## Which of the crystals that contain zinc has the wanted minimum direct gap

You want to know which of 12 crystals that contain zinc comes to a minimum direct gap of 0.973 eV, give or take 0.060 eV. I work through them one at a time with LDA in GPAW 26.7.0. These values use structures that I first relax with r2SCAN.

The table below lists the mean atomic mass of each candidate, which is already known.

| candidate | structure | mean atomic mass (u) |
|---|---|---|
| Zn2HgSe2S | Imm2 | 86.89 |
| MgZnO2 | R-3m | 30.42 |
| Zn8Se3S5 | P3m1 | 57.52 |
| Mg3Zn3SeS5 | P3m1 | 42.36 |
| Mg3Zn2Pb3S8 | C2/m | 67.61 |
| MgZnSeS | R3m | 50.18 |
| Zn2GePb2O8 | C2/m | 57.37 |
| ZnSe | P6_3mc | 72.18 |
| ZnCdTeSe | Pmm2 | 96.09 |
| MgZnSi2As4 | I-4 | 55.69 |
| ZnPb3Se2S2 | P3m1 | 113.63 |
| ZnSiP2 | I-42d | 38.85 |

The choice follows a trend from earlier results for crystals that contain zinc: a higher mean atomic mass mostly comes with a smaller minimum direct gap.

I start with Zn2GePb2O8, which gives 0.413 eV.

That is too low, so I take a crystal with a lower mean atomic mass next: Mg3Zn3SeS5, whose mean atomic mass is 42.36 u. It gives 1.631 eV.

The linear estimate from the last two results points to a mean atomic mass of about 50.47 u. MgZnSeS is nearest among those left, with 50.18 u, and comes out at 1.724 eV.

MgZnSeS breaks the rule of thumb and lands further from the target. The mean atomic mass is only part of it. Since the result lies above the target, I pick MgZnSi2As4, whose mean atomic mass is higher at 55.69 u. It gives 1.003 eV.

This meets the target 0.973 eV within the tolerance, and the search ends with this crystal.